## Target mean nearest-neighbour distance for InAs (rock salt): scan of biaxial strain in the (111) plane

At which biaxial strain in the (111) plane does the mean nearest-neighbour distance of InAs (rock salt) reach 2.824 Å within 0.001 Å? Determined by calculations with SCAN in GPAW. Of all settings, only -0.8, 0, +0.8 and +1.6 % can be used for runs.

The first run, at +1.6 %, gives 2.848 Å. The result is too high, and stretching a crystal usually moves its atoms apart. The search therefore continues with 0 %, giving 2.832 Å. A straight line through the last two runs reaches the target at about −0.80 %. The nearest available setting, −0.8 %, gives 2.824 Å. That matches 2.824 Å within tolerance, and the search stops here, after three runs.